Finding the biaxial strain in the (001) plane that gives TiMo3C4 (C2/m) a chosen density

Suppose we want the density of TiMo3C4 (C2/m) to be 8.046 g/cm³, within 0.010 g/cm³. At which biaxial strain in the (001) plane does this happen? We find out through calculations with PBEsol, run in Quantum ESPRESSO. Only -1, -0.5, 0, +0.5 and +1 % are available as settings for the runs, and any answer must be chosen from among them.

Our first calculation, at 0 %, yields 7.939 g/cm³. Since the result so far is too low and since stretching a crystal usually lowers its density, the sensible next step is −0.5 %. Running it gives 7.995 g/cm³.

Using a straight line through the last two points, we estimate that the target lies at about −0.96 %. The run at −1 %, the nearest available setting, yields 8.051 g/cm³. The result lies within the tolerance, which means the search is finished. Reaching 8.046 g/cm³ took three runs.